# Selecting from crystals that contain rhenium on the basis of density of states near the Fermi level

To find which of 11 crystals that contain rhenium reaches a density of states near the Fermi level of 0.722 states/eV per atom within 0.030 states/eV per atom, calculations with PBEsol in GPAW 26.7.0 are made candidate by candidate. Before these calculations, the structures were relaxed with another method, PBE.

Each candidate's mean atomic mass is known beforehand and appears in the table below.

| candidate | mean atomic mass (u) |
|---|---|
| Sr2MgReO6 (Fm-3m) | 48.2 |
| NbReSi (P-62m) | 102.4 |
| PdReAs (P-62m) | 122.5 |
| FeRe2SnC (P4/mmm) | 111.8 |
| RuRe (P-3m1) | 143.6 |
| TiTaRe2 (P2/m) | 150.3 |
| AgRe (Cmmm) | 147.0 |
| ReWO6 (P4/mmm) | 58.3 |
| ReMoO6 (P4/mmm) | 47.3 |
| CrRe2 (P-3m1) | 141.5 |
| BaSrMgReO6 (F-43m) | 53.1 |

For crystals that contain rhenium, earlier results indicate that the density of states near the Fermi level is mostly higher where the mean atomic mass is higher. The search uses this as a guide.

The search starts with CrRe2, which gives 1.110 states/eV per atom. Since the result is too high, the next candidate has a lower mean atomic mass. This is FeRe2SnC, at 111.8 u, and it gives 0.955 states/eV per atom. On a straight line through the two latest results, the target lies near a mean atomic mass of 67.2 u. Among the remaining candidates, ReWO6 (58.3 u) is closest and yields 0.163 states/eV per atom. Linear estimation from the last two results suggests a mean atomic mass of about 96.1 u. Nearest among those left is NbReSi, with 102.4 u, which gives 0.701 states/eV per atom. Since this is within the tolerance of the target value, this crystal is the one that was looked for, found after four runs.